The question addressed is which of 12 crystals of space group C2/m has a volume per atom of 14.9 Å³, within 0.5 Å³. The volume per atom is calculated one candidate at a time with r2SCAN in VASP.

The mean atomic mass of each candidate is already known and is listed below.

| candidate | mean atomic mass (u) |
|---|---|
| Cd8TeSe7 | 98.73 |
| La5YTa2O14 | 62.24 |
| ZrHf2TiO2 | 88.01 |
| CoNiRu2Si8 | 45.37 |
| Ta2CN | 96.98 |
| TaSb2 | 141.49 |
| Sc5In2N7 | 39.46 |
| HfSnO4 | 60.20 |
| Ti2VCrC4 | 30.84 |
| Cu2As2O7 | 35.36 |
| NbAs2 | 80.92 |
| In3WMo2O12 | 50.68 |

Among crystals of space group C2/m, a higher mean atomic mass has mostly been found together with a larger volume per atom in earlier results. The choice of the next candidate is guided by this. A first calculation was made for Sc5In2N7, giving 11.8 Å³. The value is too low. The search moves to a higher mean atomic mass. For La5YTa2O14, with 62.24 u, the result is 14.7 Å³. The target of 14.9 Å³ is met by this crystal, so the search is ended here.